This section follows a search through 9 crystals of two elements for a volume per atom of 11.69 Å³, with a tolerance of 0.60 Å³, where each candidate was calculated in turn with PBEsol in VASP.

The candidates are listed below together with their mean atomic mass, known in advance.

```
candidate     structure  mean atomic mass (u)
CrTe2         CdI2 type                   102
Fe2Pt         CdI2 type                   102
VH             wurtzite                    26
In2O       antifluorite                    82
TaS2          CdI2 type                    82
HgTe           wurtzite                   164
ZnF2               Pnnm                    34
YCu           rock salt                    76
TiH           rock salt                    24
```

The choice of candidates was guided by a trend seen earlier for crystals of two elements: where the mean atomic mass is higher, the volume per atom is mostly larger as well.

TaS2 is taken first, and its volume per atom comes to 18.89 Å³. The value is too high, which points to a crystal with a lower mean atomic mass, and VH, whose mean atomic mass is 26 u, yields 8.13 Å³. A linear estimate based on the last two results suggests a mean atomic mass of about 45 u. The nearest remaining candidate is ZnF2, at 34 u, with a result of 11.64 Å³. This is the crystal the search was looking for, so no further candidates were examined.